The aim was to find the strain along [1-100] under uniaxial stress for which Al2GaInN4 (P3m1) has a volume per atom of 11.927 Å³, to a tolerance of 0.006 Å³. Calculations were carried out with PET-OMAD-S in UPET. Runs are available at -1, -0.5, 0, +0.5 and +1 % and at no other settings.

At 0 %, the initial run gave a value of 11.898 Å³. The next setting, +1 %, was selected on physical grounds: the value so far was too low, and stretching a crystal usually gives it more volume. This run gave 11.954 Å³. A straight line through the last two points reaches the target at about +0.52 %. The nearest available setting is +0.5 %, which gave 11.926 Å³. The result is within the tolerance, and no further runs were needed. In total the search took three runs.